We are looking among 11 crystals with the Heusler structure for one with a minimum optical phonon frequency of 142.67 cm⁻¹, give or take 3.00 cm⁻¹. Each candidate is calculated separately with PBE in VASP. The table shows the mean nearest-neighbour distance of every candidate, taken from earlier calculations.

| candidate | mean nearest-neighbour distance (Å) |
|---|---|
| Li2MgHg | 2.859 |
| TaZn2Ru | 2.672 |
| LaMgAg2 | 3.146 |
| MgInAg2 | 2.931 |
| Al2CoRu | 2.541 |
| Ga2AgAu | 2.866 |
| ScCd2Ru | 2.899 |
| Zr2HfGa | 2.988 |
| NiAg2Sn | 2.824 |
| TiGa2Ag | 2.793 |
| Al2CdPd | 2.796 |

We can use what is known for crystals with the Heusler structure. In earlier results, those with a larger mean nearest-neighbour distance mostly had a lower minimum optical phonon frequency, so that is how we pick.

Starting with NiAg2Sn, we get 91.51 cm⁻¹.

Since that is too low, we choose TaZn2Ru, with a smaller mean nearest-neighbour distance of 2.672 Å, and obtain 100.72 cm⁻¹.

Below the target, so a smaller mean nearest-neighbour distance is next: Al2CoRu with 2.541 Å. Result: 213.73 cm⁻¹.

So here is where the search ends. Going by the results so far and the rule we searched with, the crystal we want should have a mean nearest-neighbour distance between 2.541 Å and 2.672 Å. None of the untried candidates falls in that window. The closest we got was TaZn2Ru, at 100.72 cm⁻¹.